# Finding the biaxial strain in the (001) plane at which GaAlAs2 (P-4m2) reaches a target in-plane stress

The aim was to find the biaxial strain in the (001) plane that brings the in-plane stress of GaAlAs2 (P-4m2) to 1.5 GPa, within a tolerance of 0.2 GPa, on the basis of PBE calculations carried out in CP2K 2026.2. Runs can be carried out only at -1.6, -0.8, +0.8 and +1.6 %, with no intermediate settings.

We began at +0.8 %, which yields 0.8 GPa. With the current value too low, the choice of the next setting follows from the fact that more stretching needs more tensile stress. Accordingly, +1.6 % is calculated next and yields 1.6 GPa. This agrees with the target of 1.5 GPa within the tolerance, and the search therefore ends here. Interpolation between the runs places the setting for exactly 1.5 GPa at roughly +1.500 %.